Which of 11 crystals of two elements has an elastic constant C11 of 288.39 GPa, within 9.00 GPa? The elastic constant C11 is calculated for one candidate at a time with PBEsol in VASP. From earlier calculations, the candidates have the following volumes per atom:

```
candidate           volume per atom (Å³)
CaTe (zinc blende)                43.156
SnC (P6_3mc)                      15.931
Na3Sb (Fm-3m)                     25.799
YPb3 (Cu3Au type)                 27.769
LiSc (CsCl type)                  20.537
Ni3Ge2 (P-6m2)                    12.665
NaTl3 (Cu3Au type)                27.049
Au2Sn (I4/mmm)                    19.375
Zr3Sn (Pm-3n)                     21.598
CaCu5 (P6/mmm)                    14.552
BaSi2 (P4_132)                    24.667
```

Earlier calculations on crystals of two elements show volumes per atom and elastic constants C11 mostly moving in opposite directions: a larger volume per atom tends to come with a lower elastic constant C11. The search relies on this.

SnC is calculated first and gives 265.08 GPa. The last result is below the target, so CaCu5 follows, whose volume per atom of 14.552 Å³ is smaller. It yields 150.84 GPa. CaCu5 goes against the rule of thumb, since its result lies further from the target. The volume per atom alone does not decide the outcome. Since the value falls short of the target, we pick Ni3Ge2, with a smaller volume per atom of 12.665 Å³. Its result is 283.15 GPa. With this result, the crystal fits the target of 288.39 GPa, and no further candidates are needed. The search took three runs.